### Target volume per atom for In4Te2SeS (Fmm2): search over pressure

For In4Te2SeS (Fmm2), the pressure giving a volume per atom of 25.6 Å³ within 0.3 Å³ is located by calculations with PBEsol in Quantum ESPRESSO. Runs can be performed at 0, 1, 2 and 4 GPa, and at no other setting.

A first calculation at 4 GPa gives 24.9 Å³.
It is known that pressure lowers the volume per atom. As the value was too low, the search moved to 2 GPa, and the result was 26.2 Å³.
The target of 25.6 Å³ falls between the results for 2 GPa and 4 GPa, which are neighbouring settings. Both results miss it by more than the tolerance. The nearest is 2 GPa, which gives 26.2 Å³. On a straight line between the two, the target corresponds to roughly 2.9 GPa.